Among 12 films that contain magnesium, we want one with a minimum direct gap of 2.7 eV, give or take 0.1 eV. The calculations use PBE in VASP and treat one candidate per run.

We start from the mean nearest-neighbour distance of the candidates, taken from earlier calculations and collected in the table below.

| candidate | crystal structure | film | mean nearest-neighbour distance (Å) |
|---|---|---|---|
| Mg5ZnO6(100) | C2/m | 12.8 Å | 2.1186 |
| KMgSb(100) | P4/nmm | 19.4 Å | 3.1238 |
| MgPbO2(100) | P4/nmm | 6.4 Å | 2.0729 |
| MgZnSeS(11-20) | P3m1 | 6.1 Å | 2.3792 |
| MgTa2O6(001) | P4_2/mnm | 9.3 Å | 1.8957 |
| Mg2PCl(11-20) | P3m1 | 7.9 Å | 2.4817 |
| Mg5CdO6(100) | C2/m | 13.9 Å | 2.0947 |
| Sr2MgWO6(100) | I4/m | 8.4 Å | 1.9995 |
| Mg3CdO4(010) | Cm | 6.7 Å | 1.9611 |
| MgSnP2(110) | I-42d | 6.3 Å | 2.4979 |
| MgCd2SeS2(11-20) | P3m1 | 4.2 Å | 2.4592 |
| MgHf2O5(001) | Cmcm | 5.2 Å | 1.9360 |

For films that contain magnesium, earlier results suggest that the minimum direct gap is mostly smaller when the mean nearest-neighbour distance is larger. The choice of candidates follows this trend.

The search begins with Mg3CdO4(010), whose minimum direct gap is 2.1 eV.

The result is below the target. We move to a crystal with a smaller mean nearest-neighbour distance, MgTa2O6(001) at 1.8957 Å, and obtain 2.6 eV.

That settles it after two runs: this crystal is the one we were looking for.